Selecting from crystals that contain lead by mean nearest-neighbour distance

The question is which of 14 crystals that contain lead reaches a mean nearest-neighbour distance of 2.150 Å, with a tolerance of 0.050 Å. Candidates are calculated individually with PET-OMat-S in UPET.

The candidates and their known mean atomic mass are as follows.

| candidate | structure | mean atomic mass (u) |
|---|---|---|
| Pb4TeSeS2 | P2/m | 137.44 |
| BaPb | Cmcm | 172.26 |
| PbF2 | fluorite | 81.73 |
| CdAg2PbTeS3 | Cm | 94.89 |
| HfPbS3 | Pnma | 96.37 |
| ZnPb2TeSe2 | P-3m1 | 127.55 |
| HfSnPb2O6 | Pmm2 | 80.76 |
| Cs2CdPbCl6 | P4/mmm | 79.81 |
| ZrPbSbN | P3m1 | 108.55 |
| Si2SnPbC2 | P3m1 | 67.68 |
| Mg3Pb3Se4S2 | P4mm | 89.54 |
| GePb2C | P3m1 | 124.76 |
| La3Pb7 | Cmmm | 186.71 |
| CdPbS2 | P3m1 | 95.93 |

Earlier results for crystals that contain lead show that those with a higher mean atomic mass mostly have a larger mean nearest-neighbour distance. This guides the choice of the next candidate.

1. The first candidate is CdAg2PbTeS3, with a mean nearest-neighbour distance of 2.591 Å.
2. The value exceeds the target, so the search moves to a lower mean atomic mass. Si2SnPbC2, at 67.68 u, gives 2.136 Å.

This crystal is the one that was looked for, and the search ends here.